# Dependence of the mean nearest-neighbour distance of Ga2TeS (P-6m2) on biaxial strain in the (0001) plane

The aim is the biaxial strain in the (0001) plane that brings the mean nearest-neighbour distance of Ga2TeS (P-6m2) to 2.4591 Å within 0.0010 Å. The calculations use PBE+D3(BJ) in VASP. Calculations are available only at -1.5, -0.75, 0, +0.75 and +1.5 %.

Starting at 0 %, we obtain 2.4719 Å. The value so far is too high. Since stretching a crystal usually moves its atoms apart, the next run used −1.5 %, which gave 2.4586 Å. With this, the search for 2.4591 Å is complete after two runs. By interpolating between the runs, we estimate that exactly 2.4591 Å corresponds to about −1.444 %.